The question here is which pressure gives Al3GaB2N6 (P3m1) a lattice parameter c of 14.2696 Å, within 0.0080 Å. I calculated it with PET-MAD-S 1.6 in UPET. The only settings available for runs are 0, 4, 8 and 12 GPa.

I started at 0 GPa, which gives 14.4326 Å. The result so far is too high. Since pressure usually shortens the lattice parameters, I moved to 4 GPa, which gives 14.3727 Å.

By a straight line through the two latest results the target lies at about 10.9 GPa. At 12 GPa, the closest available, I get 14.2658 Å. The target of 14.2696 Å is met within the tolerance, and the search stops.